For AlGa5InSb7 (R3m), the biaxial strain in the (10-10) plane is sought at which the mean nearest-neighbour distance equals 2.720 Å within 0.001 Å. All runs use PBE in VASP. The data cover the settings 0, +0.8, +1.6 and +2.4 % and no others.

At +0.8 %, the starting point, the result is 2.714 Å. It is known that stretching a crystal usually moves its atoms apart. With the current value too low, the next run uses +2.4 % and yields 2.724 Å. Drawing a straight line through the two latest results puts the target near +1.76 %. At +1.6 %, the nearest setting, the result is 2.720 Å. With that, the result lies within the tolerance, and the search stops after three runs.

The runs described above are listed below in the order in which they were made.

\begin{tabular}{lr}
\hline
strain (\%) & mean nearest-neighbour distance (Å) \\
\hline
0.8 & 2.714 \\
2.4 & 2.724 \\
1.6 & 2.720 \\
\hline
\end{tabular}